Let us find the strain along [11-20] under uniaxial stress at which Sb (R-3m) reaches a volume per atom of 29.756 Å³, to within 0.020 Å³. We try settings one at a time, calculating each with UPET at the PET-OMAD-S level. The available settings are limited to -2, -1, 0, +1 and +2 %.

Our first try is at -2 %, and it comes out at 29.587 Å³. The current value is too low, and stretching a crystal usually gives it more volume. Both together point to 0 % as the next setting. Running it gives 29.762 Å³. That is close enough to the target of 29.756 Å³, and we can stop. An interpolation between the runs shows that exactly 29.756 Å³ would come at about -0.07 %.